Which of 12 crystals of two elements has a minimum direct gap of 6.5 eV, within 0.2 eV? The search answers this by calculating one candidate at a time with PBE0@PBE in GPAW 26.7.0. The structures used here come from an earlier relaxation with PBEsol.

For every candidate, the mean atomic mass is already known. It is given in the table below.

```
candidate    structure  mean atomic mass (u)
BaO2            I4/mmm                  56.4
La2Se3           P-3m1                 102.9
Bi2O3             Fdd2                  93.2
Nb2O5             Pmmn                  38.0
ZnS        zinc blende                  48.7
CsCl         rock salt                  84.2
Si3Sn            P-4m2                  50.7
GeO2            rutile                  34.9
Ge3N4            Fd-3m                  39.1
BP            wurtzite                  20.9
Si3N4            I-43d                  20.0
Cs2Te3          Cmc2_1                 129.7
```

Within crystals of two elements, the minimum direct gap is mostly smaller where the mean atomic mass is higher. This rule from earlier results directs the search.

Candidate 1 is GeO2, with a minimum direct gap of 4.2 eV. The value is below the target. The next candidate should have a lower mean atomic mass. Si3N4 has 20.0 u, and it gives 6.4 eV. This is within the tolerance. This crystal is the one sought.